### Screening of crystals of space group Pm for a target effective electron mass

Among 13 crystals of space group Pm, the aim was to find one with an effective electron mass of 0.099 mₑ within 0.020 mₑ. The effective electron mass was calculated for one candidate at a time with r2SCAN in VASP. These calculations were performed on structures previously relaxed with PBE.

The table below gives the band gap for each candidate, as obtained in previous calculations.

| candidate | band gap (eV) |
|---|---|
| TiSnPb2O6 | 2.4 |
| Cd3HgSeS3 | 0.8 |
| Cd3HgSe3S | 0.6 |
| AlGaSbAs | 0.4 |
| La2YScO6 | 3.8 |
| CsRbP2H4O8 | 5.6 |
| Ge3Sn3N8 | 0.9 |
| ScAlGaBP4 | 1.0 |
| Cd3HgSe2S2 | 0.7 |
| Ce2LuYO6 | 0.6 |
| HfSn2N4 | 1.0 |
| ScGaSb2Te5Se | 0.8 |
| Al2Ga2Sb3As | 0.4 |

The choice was guided by earlier results for crystals of space group Pm, in which a larger band gap mostly went with a larger effective electron mass.

The first candidate was ScAlGaBP4, for which the effective electron mass came out as 0.444 mₑ.

The value was above the target. A crystal with a smaller band gap, Al2Ga2Sb3As at 0.4 eV, was calculated next and yielded 0.074 mₑ.

As the last result was too low, the search moved to a larger band gap and took Cd3HgSe3S (0.6 eV), giving 0.067 mₑ.

The result for Cd3HgSe3S moved away from the target, against the rule of thumb, so the band gap did not determine the outcome by itself. The search continued. Since the value fell short of the target, the next candidate had a larger band gap. This was Cd3HgSeS3 (0.8 eV), which gave 0.101 mₑ.

This matched the target of 0.099 mₑ within the tolerance, so this crystal was the one being looked for.